**Selecting among crystals that contain molybdenum by Debye temperature**

We search 11 crystals that contain molybdenum for one with a Debye temperature of 418.86 K. A deviation of up to 10.00 K is accepted. Each candidate is calculated in turn with PBEsol in the unnamed code.

The table below gives the mean nearest-neighbour distance for each candidate. These values come from earlier calculations.

| candidate | structure | mean nearest-neighbour distance (Å) |
|---|---|---|
| MoSn2 | P6_222 | 2.881 |
| Al2W5Mo | P-4m2 | 2.544 |
| VMoSi2C4 | P3m1 | 1.900 |
| HfMoCN | P3m1 | 2.199 |
| Ti2NbMoN4 | Cmmm | 2.133 |
| NbW4Mo | C2/m | 2.733 |
| MoB2 | P6_3/mmc | 1.930 |
| Ti3Ni2Mo | P4/mmm | 2.602 |
| Lu2WMoO8 | Immm | 1.973 |
| TiAl2Mo3C2 | P3m1 | 2.259 |
| Ti2TaMoSi4 | Pmm2 | 2.595 |

Among crystals that contain molybdenum, a larger mean nearest-neighbour distance mostly goes with a lower Debye temperature. Earlier results show this. We use it to choose the next candidate.

VMoSi2C4 is the first candidate. It gives a Debye temperature of 634.05 K. This result is too high. A crystal with a larger mean nearest-neighbour distance is tried next. That is TiAl2Mo3C2, with a mean nearest-neighbour distance of 2.259 Å. It gives 617.60 K. Since the result is too high, the next candidate has a larger mean nearest-neighbour distance. It is Ti3Ni2Mo, whose mean nearest-neighbour distance is 2.602 Å. The calculation gives 367.63 K. A straight line through the last two results puts the target at a mean nearest-neighbour distance of about 2.532 Å. Among the remaining candidates, Al2W5Mo comes nearest, at 2.544 Å. It gives 423.92 K. The value meets the target of 418.86 K. The search ends with this crystal.